This section records a search among 11 crystals that contain zinc for one with a minimum direct gap of 3.1 eV, with a tolerance of 0.1 eV. Candidates are calculated one after another with HSE06 using VASP. The geometries were taken from an earlier relaxation with PBEsol.

Each candidate is listed below together with its mean atomic mass, which is already known.

```
candidate,structure,mean atomic mass (u)
ZnBe3O4,Amm2,19.6
MgZn2O3,I4/mmm,33.8
Mg2ZnCdO4,P4/mmm,36.3
Zn3Be2Se4S,I-4m2,56.2
Zn2SeS,P-4m2,60.4
Zn3HgSeS3,P3m1,71.5
MgZnPI,P3m1,61.9
Cu2ZnSnSe4,I-42m,78.4
ZnTe2O5,Pbcn,50.1
ZnS,NiAs type,48.7
HgZnTe2,P3m1,130.3
```

Earlier results for crystals that contain zinc show that those with a higher mean atomic mass mostly have a smaller minimum direct gap. This trend, which holds for crystals that contain zinc, guides the choice of candidates.

The first candidate is Cu2ZnSnSe4, with a minimum direct gap of 0.6 eV. The result is below the target, which points to a crystal with a lower mean atomic mass. MgZn2O3, whose mean atomic mass is 33.8 u, gives 4.4 eV. A straight line through the last two results puts the target at a mean atomic mass of about 49.1 u. Of the candidates left, ZnS comes closest (48.7 u), and it gives 3.1 eV. This crystal matches the target within the tolerance and is the one sought.